Screening crystals that contain indium for a target transverse speed of sound

Among 12 crystals that contain indium, a crystal is sought whose transverse speed of sound lies within 0.1 km/s of 3.6 km/s. The transverse speed of sound is obtained candidate by candidate from MACE-MPA-0 calculations in MACE. The known values of mean atomic mass for the candidates are collected in the table below.

```
candidate    structure  mean atomic mass (u)
AlGaInSb2As       C222                  88.3
AlGaIn2Sb4        P3m1                 101.7
Al3Ga3In2N8        P-4                  39.5
Sr2YInSe5       Cmc2_1                  86.0
ScInO3          Pna2_1                  41.6
AlIn3N4          P-43m                  53.4
Sc2GaInSe6       P-6m2                  74.8
In2CN             R-3m                  63.9
LaInPt           P-62m                 149.6
Cr4InCuS8        F-43m                  45.9
AlInP6O18           P1                  23.7
InNi         CsCl type                  86.8
```

Among crystals that contain indium, earlier results indicate that a higher mean atomic mass mostly goes with a lower transverse speed of sound. The selection of candidates is guided accordingly. The search started from InNi, for which the calculated transverse speed of sound is 2.0 km/s. The result lies below the target. Accordingly, AlInP6O18 was selected, whose mean atomic mass of 23.7 u is lower. Its calculation yielded 3.9 km/s. Joining the last two results by a straight line gives a mean atomic mass of about 33.7 u for the target. Among those left, Al3Ga3In2N8 (39.5 u) is nearest, and its result was 4.2 km/s. The result for Al3Ga3In2N8 moved away from the target, contrary to the rule of thumb, which indicates that mean atomic mass is not the only factor. The search continues. As the value is too high, the search moved to a higher mean atomic mass, taking In2CN (63.9 u). The outcome was 2.5 km/s. A linear estimate from the last two results suggests a mean atomic mass of roughly 48.1 u. The closest remaining candidate is Cr4InCuS8, with 45.9 u, whose calculation yielded 3.0 km/s. As the value is too low, the search moved to a lower mean atomic mass, taking ScInO3 (41.6 u). The outcome was 3.6 km/s. The result matches the target of 3.6 km/s, so this is the crystal that was looked for.